Screening crystals of space group P3m1 for a chosen density

The task: find which of 12 crystals of space group P3m1 reaches a density of 5.278 g/cm³, within 0.200 g/cm³, calculating one candidate at a time with PBE+D3(BJ) in VASP 6.6.1. The mean atomic mass of each candidate is already known:

\begin{tabular}{lr}
\hline
candidate & mean atomic mass (u) \\
\hline
InCuSeS & 72 \\
SbAsPN & 60 \\
Mg3Te2Se & 68 \\
ZrHfNbTe6 & 125 \\
Hf3Te4Se2 & 134 \\
Ta2WMoSe8 & 106 \\
Al2B4SbN5 & 24 \\
Hf3TeSe3S2 & 107 \\
Al2SeS & 41 \\
Ga2In2TeSe3 & 92 \\
ScAuO2 & 68 \\
Nb3VTe4Se4 & 96 \\
\hline
\end{tabular}

Among crystals of space group P3m1, a higher mean atomic mass mostly goes with a higher density, according to earlier results. The search uses this. The first result, for Al2SeS, is 2.987 g/cm³. The value is too low, so InCuSeS is tried next for its higher mean atomic mass of 72 u. It gives 5.247 g/cm³. The search therefore ends here with the crystal sought.